We look for the biaxial strain in the (0001) plane at which the birefringence of KNbO3 (R3m) reaches -0.0658 within 0.0040, and answer this with r2SCAN calculations in the unnamed code. Only the settings -2, -1, 0, +1 and +2 % are open to calculation.

The first run, at 0 %, gives -0.0979.
Since the result is too low and one run does not fix the direction, a second run follows at +1 %. It gives -0.1200.
The last two runs, joined by a straight line, point to about -1.5 %. At -1 %, the nearest available setting, the result is -0.0753.
We move further in the same direction, to -2 %, since the last step falls short. This yields -0.0543.
Since -2 % and -1 % are adjacent settings whose results lie on either side of -0.0658, and neither lies within the tolerance, the search stops here. It reports -1 % as the closest, with -0.0753, and estimates from a straight line that the target corresponds to about -1.5 %.